The task is to find the biaxial strain in the (001) plane at which ZnF2 (rutile) has a minimum direct gap of 3.197 eV, within 0.005 eV. Calculations with LDA in CP2K provide the answer. The structures come from an earlier relaxation with PBE, not with the method used here. You can run the calculation only at 0, +0.8, +1.6 and +2.4 %.

A first calculation at 0 % gives 3.170 eV. The first value is too low, and the setting behind it already lies at the edge of the range. The remaining candidates all lie on one side, and +0.8 % comes next. It yields 3.197 eV. This lies within the tolerance, so the search stops.